For MgZnCd2O4 (P3m1), we search for the biaxial strain in the (10-10) plane that gives a volume per atom of 14.20 Å³ within 0.02 Å³. The calculations use PBEsol in Quantum ESPRESSO 7.5. The available settings are -2.4, -1.2, 0, +1.2 and +2.4 %, and no others.

The first run, at 0 %, gives 13.95 Å³. The value so far is too low. Since stretching a crystal usually gives it more volume, the next run moves to +2.4 %, which gives 14.19 Å³. This lies within the tolerance of the target, so the search ends.